Tuning the lattice parameter b of In4AsP3 (Amm2) by share of In replaced by Ga

Calculations with vdW-DF-cx in SIESTA 5.4.2 are used to find the share of In replaced by Ga that gives In4AsP3 (Amm2) a lattice parameter b of 8.412 Å, with a tolerance of 0.030 Å. Runs are available at 0, 25, 50, 75 and 100 % and at no intermediate or further settings.

The first run, at 75 %, gives 8.039 Å. Because the value is too low and one point does not give the direction, the next run is at 100 %. The result is 7.867 Å. From the last two runs, a linear estimate gives roughly 21 %. The next run is therefore at 25 %, the nearest possible setting, and gives 8.333 Å. The change was in the right direction but too small. Going further, to 0 %, gives 8.475 Å. The results for the neighbouring settings 0 % and 25 % enclose 8.412 Å, but both miss it by more than the tolerance. The search therefore finds no suitable setting. The closest value is 8.475 Å for 0 %, and a straight line between the two results gives about 11 %.